Finding the share of Si replaced by Sn that gives HfTiSi2Ge2 (F222) a chosen lattice parameter a

The question here is which share of Si replaced by Sn sets the lattice parameter a of HfTiSi2Ge2 (F222) to 5.154 Å, within 0.005 Å, and we answer it with PBE calculations in the unnamed plane-wave code. Calculations are possible at 0, 8.33, 12.5 and 25 % and at no intermediate or further settings.

The first run, at 8.33 %, gives 5.072 Å. The result falls short of the target, but one run alone does not indicate the direction. A second run at 25 % gives 5.151 Å. The value falls within the tolerance, and the search concludes here.